Target: a minimum direct gap of 1.29 eV, within 0.03 eV. Candidates: 9 crystals that contain selenium. Method: PBE in SIESTA 5.4.2, one crystal per run. The structures used here were first relaxed with PBEsol. The tabulated values were then calculated on those fixed structures.

For each candidate the mean atomic mass is known in advance. The values are as follows.

| candidate | structure | mean atomic mass (u) |
|---|---|---|
| LiGaSeS | Pmn2_1 | 46.9 |
| Zn3Cd2SeS4 | R3m | 62.8 |
| Cd5Te4Se | R3m | 115.1 |
| BaZrPb2Se7 | Imma | 108.7 |
| Zn3Pb2SeS4 | R3m | 81.8 |
| Bi4Te3Se3 | C2 | 145.6 |
| FeTeSe | Pmn2_1 | 87.5 |
| Zn5TeSe2S2 | R3m | 67.7 |
| HgPb3Te3Se | Amm2 | 160.5 |

We rely on a trend seen earlier for crystals that contain selenium: where the mean atomic mass is higher, the minimum direct gap is mostly smaller. This helps decide which candidate comes next.

The first candidate is Bi4Te3Se3, and its minimum direct gap comes out at 0.60 eV. The result falls short, so we pick Zn3Pb2SeS4, with a lower mean atomic mass of 81.8 u. Its result is 1.29 eV. This crystal falls within the tolerance of the target, so the search ends with it.